Using PET-OMAD-S in UPET 0.3.1, we search for the biaxial strain in its plane that brings the film height of SnSb2Te2S2 (single layer) to 9.932 Å, accepting any result within 0.040 Å. Only the settings 0, +1, +2 and +4 % are available for runs.

Our first calculation was done at +1 %. It gives 10.125 Å.
That is too high, and one run does not tell us which way to go, so we made a second run at +2 %. It gives 9.913 Å.
This lies close enough to the target value of 9.932 Å, so no further runs are needed.